Finding the biaxial strain in the (0001) plane at which MoSe2 (P6_3/mmc) reaches a given mean nearest-neighbour distance

Runs with LDA in Quantum ESPRESSO were made to find the biaxial strain in the (0001) plane at which MoSe2 (P6_3/mmc) had a mean nearest-neighbour distance of 2.4907 Å, within 0.0006 Å. Runs were possible only at the following settings: -2.25, -1.5, -0.75 and 0 %.

The search began at 0 %, which gave 2.5030 Å. Because stretching a crystal usually moves its atoms apart, a result that was too high indicated which side to search next. The workflow ran -1.5 % and obtained 2.4943 Å. The last two runs, joined by a straight line, pointed to about -2.12 %. At -2.25 %, the closest available setting, the result was 2.4903 Å. This met the tolerance, and no further runs were needed. In total, three runs were made.